### Finding the biaxial strain in its plane that gives Ge2BiSb3Te8 (single layer) a chosen mean nearest-neighbour distance

Using VASP with PBE, we search for the biaxial strain in its plane at which Ge2BiSb3Te8 (single layer) reaches a mean nearest-neighbour distance of 3.001 Å, within 0.001 Å. Calculations are available only at the following settings: 0, +0.75, +1.5 and +2.25 %.

We start at 0 % and obtain 2.980 Å. The value so far is too low. Since stretching a crystal usually moves its atoms apart, the next setting should lie on the side this indicates, so we try +0.75 %. It gives 2.988 Å. A linear estimate from the last two runs puts the target at about +1.97 %. The nearest setting we can use is +2.25 %, and it gives 3.001 Å. This is within the tolerance of the target, so the search ends here.